Finding the biaxial strain in the (0001) plane that gives Si3Ge5C2 (R3m) the density we want

At which biaxial strain in the (0001) plane does Si3Ge5C2 (R3m) reach a density of 4.293 g/cm³, within 0.020 g/cm³? I worked this out with MACE-MPA-0 calculations in MACE. Keep in mind that the calculations can only be done at -3, -1.5, 0, +1.5 and +3 %.

First I tried -3 % and got 4.593 g/cm³. With the current value too high, and given that stretching a crystal usually lowers its density, the sensible next step was -1.5 %. It produced 4.512 g/cm³. The last two runs, joined by a straight line, point to roughly +2.6 %. I used +3 %, the closest available, and it gave 4.245 g/cm³. A straight line through the last two runs reaches the target at about +2.2 %. The nearest setting available is +1.5 %, which gave 4.335 g/cm³. Neither of the adjacent settings +1.5 % and +3 % gets within the tolerance, although 4.293 g/cm³ lies between what they give. The best of them is +1.5 %, with 4.335 g/cm³. By linear interpolation the target would be reached at about +2.2 %, which is not one of the available settings.